At which share of Al replaced by Si does the lattice parameter a of AlCo (P2_13) reach 4.5706 Å, within 0.0020 Å? MACE-MPA-0 calculations in MACE 0.3.16 are used to find out. Only 0, 6.25, 12.5 and 25 % can be used as settings for the runs.

The first run, at 25 %, gives 4.5412 Å. Too low a value from the first run, made at the outermost setting, leaves one side to search. Running 6.25 % next yields 4.5777 Å. A linear estimate from the last two points gives about 9.9 %. The closest setting available, 12.5 %, gives 4.5665 Å. No setting meets the target. Adjacent settings 6.25 % and 12.5 % give results on either side of 4.5706 Å, neither within the tolerance. With 4.5665 Å, 12.5 % is the closer of the two. A linear estimate between them places the target at about 10.2 %.